For GeSnSe2S2 (single layer), a band gap of 0.852 eV is wanted, with a tolerance of 0.020 eV. The strain along a shortest lattice vector under uniaxial stress is changed from run to run, and the band gap is calculated each time with HSEsol in VASP 6.6.1. For the relaxation of the crystal structures, which was done before these calculations, r2SCAN had been used. The choice of settings is limited, since a run can be set up only at -2.4, -1.2, 0, +1.2 and +2.4 %.

A value of 1.114 eV is found in the first run, which is made at 0 %.

The result is too high, but with only one run it is not known which way the setting should be changed. A second run is therefore made at -1.2 %, and 0.987 eV is obtained.

From the last two runs, a straight line gives about -2.5 % for the target. The closest available setting, -2.4 %, is chosen, and 0.850 eV is found.

The difference from the target, 0.852 eV, is now within the tolerance, so the search can be ended.